In this part we want to find which of 12 elemental crystals has a Drude plasma energy of 7.744 eV, within 0.100 eV. The Drude plasma energy is calculated for one candidate at a time with PBE in FLEUR. All crystal structures come from an earlier relaxation with PBEsol. From earlier calculations we already know the Fermi velocity for every candidate. These values are shown here:

\begin{tabular}{lr}
\hline
candidate & mean Fermi velocity (×10⁵ m/s) \\
\hline
Mo (bcc) & 7.948 \\
Re (hcp) & 5.160 \\
Fe (hcp) & 3.720 \\
Ti (fcc) & 3.565 \\
Ta (bcc) & 6.105 \\
Hf (bcc) & 4.088 \\
V (bcc) & 4.081 \\
Ba (fcc) & 3.117 \\
Re (fcc) & 7.325 \\
Tc (fcc) & 6.942 \\
Ti (bcc) & 3.099 \\
Co (fcc) & 3.839 \\
\hline
\end{tabular}

Our choice was guided by earlier results for elemental crystals, where those with a higher Fermi velocity mostly also have a higher Drude plasma energy. We started with Hf, which gives 6.685 eV. This is lower than we want, so we went to Re (hcp), whose Fermi velocity of 5.160 ×10⁵ m/s is higher. We get 7.741 eV. This matches 7.744 eV within the tolerance, so the search is over.